### SiO2 (C2/c): the biaxial strain in the (001) plane needed for a wanted density

Question: what biaxial strain in the (001) plane gives SiO2 (C2/c) a density of 2.878 g/cm³, within 0.010 g/cm³? The runs below use Vashishta as implemented in LAMMPS. The settings I can compute are limited to -4.5, -3, -1.5 and 0 %.

My first run is at −3 %. It gives 2.948 g/cm³.

My current result is too high, and stretching a crystal usually lowers its density. I therefore chose −1.5 % and obtained 2.881 g/cm³.

This result lies within the tolerance of the target, and I stop after two runs.